### Finding the pressure that gives CsYO2 (P6_3/mmc) the wanted lattice parameter a

For CsYO2 (P6_3/mmc), we search for the pressure that gives a lattice parameter a of 3.5147 Å, with a tolerance of 0.0030 Å. The calculations use SevenNet-l3i5 in SevenNet. The settings we are able to run are 0, 1.5, 3, 4.5 and 6 GPa, and no others.

Our starting point is 3 GPa, with a result of 3.5317 Å.

The result so far is too high. Since pressure usually shortens the lattice parameters, the next run uses 6 GPa, which gives 3.5019 Å.

From the last two runs, a linear estimate puts the target at roughly 4.7 GPa. We run at 4.5 GPa, as close as we can get, and obtain 3.5163 Å.

That is close enough to 3.5147 Å, and the search ends after three runs.